**Tuning the maximum atomic spin moment of CuCl2 (single layer) by share of Cl replaced by Br**

Target: a maximum atomic spin moment of 0.496 μB within 0.009 μB for CuCl2 (single layer). Variable: share of Cl replaced by Br. Calculations: PBEsol, the unnamed code. Given: calculations can be carried out at 0, 25, 50 and 75 % and at no intermediate or further setting.

First result, at 25 %, is 0.428 μB.

Below the target, with no direction known from a single run. Run 2, at 50 %: 0.373 μB.

Away from the target, so the direction is reversed. Run at 0 %: 0.490 μB.

The target is 0.496 μB, and this result is within the tolerance. Total: three runs.